Which of 11 films with (11-20) faces has a surface energy of 0.36 J/m², within 0.06 J/m²? To answer this, I calculated the surface energy of one candidate after another with PBEsol in VASP. Earlier calculations provide the mean nearest-neighbour distance for each candidate, as listed in the following table.

| candidate | crystal structure | film | mean nearest-neighbour distance (Å) |
|---|---|---|---|
| In5Sb3As2(11-20) | R3m | 4.5 Å | 2.690 |
| Al6Ag(11-20) | R-3 | 7.5 Å | 2.751 |
| SrAl2InSb(11-20) | P3m1 | 4.5 Å | 2.825 |
| Al3In2As2P3(11-20) | R3m | 8.1 Å | 2.398 |
| ScNbC2(11-20) | R-3m | 4.8 Å | 2.159 |
| CdPb(11-20) | R-3m | 8.5 Å | 3.126 |
| MgCdTeS(11-20) | P3m1 | 4.3 Å | 2.486 |
| Al3GaSb4(11-20) | R3m | 10.9 Å | 2.651 |
| TiAlN2(11-20) | P3m1 | 6.3 Å | 1.862 |
| Al2Ga3Sb2As3(11-20) | R3m | 4.1 Å | 2.451 |
| AlNi2AuSb2(11-20) | R3m | 4.2 Å | 2.436 |

For films with (11-20) faces, earlier calculations show that the surface energy mostly falls as the mean nearest-neighbour distance rises: a larger mean nearest-neighbour distance usually comes with a lower surface energy. This guided my choice.

1. Starting with Al3GaSb4(11-20), I obtain 0.61 J/m².
2. The value is above the target. Moving to a larger mean nearest-neighbour distance, I calculated In5Sb3As2(11-20), whose mean nearest-neighbour distance is 2.690 Å, and found 0.38 J/m².

That is within the tolerance of the target, and I stopped the search at this crystal.